Biaxial strain in the (001) plane as a control on the strain normal to the plane of Ga3InSbN3 (Cm)

Using SevenNet-l3i5 in SevenNet 0.13.0, we look for the biaxial strain in the (001) plane that brings the strain normal to the plane of Ga3InSbN3 (Cm) to 1.425 %, allowing a tolerance of 0.300 %. It should be kept in mind that the calculations were restricted to -2.4, -1.2, +1.2 and +2.4 %.

We begin at −2.4 %, where the calculation yields 2.851 %.

The current value is too high, and the physics offers a clear guide here: a crystal that is stretched in a plane usually gets thinner across it. Following this, the search turns to +1.2 %, where the value is −1.320 %.

From a linear estimate based on the last two runs, the target should lie near −1.2 %. A run at the nearest available setting, −1.2 %, gives 1.430 %.

The value falls within the tolerance, and the search stops here, having used three runs.